# Screening crystals of space group Pmc2_1 that contain germanium for a target density of states near the Fermi level

Which of these 10 crystals of space group Pmc2_1 that contain germanium has a density of states near the Fermi level of 0.20 states/eV per atom, within 0.01 states/eV per atom? We calculate the density of states near the Fermi level one candidate at a time, using LDA in VASP. All geometries come from a prior relaxation with PBE. The table lists the known mean atomic mass of each candidate.

```
candidate,mean atomic mass (u)
PtIrGe2,133.14
NiPdGe2,77.59
Ni2SiGe,54.53
PdIrGe2,110.97
CoNiGe2,65.72
NiPtSiGe,88.62
CoNiSiGe,54.59
PdPtSiGe,100.55
IrRuGe2,109.64
NiPtGe2,99.76
```

The choice follows a trend seen in earlier results. For crystals of space group Pmc2_1 that contain germanium, those with a higher mean atomic mass mostly have a lower density of states near the Fermi level. NiPtGe2 is calculated first and gives 0.30 states/eV per atom. The result is above target. We move to a higher mean atomic mass and pick PtIrGe2 (133.14 u). Result: 0.17 states/eV per atom. Too low. We choose IrRuGe2, with a lower mean atomic mass of 109.64 u. It gives 0.46 states/eV per atom. Too high. We choose PdIrGe2, with a higher mean atomic mass of 110.97 u. It gives 0.20 states/eV per atom. This is the crystal in question, and the search is done.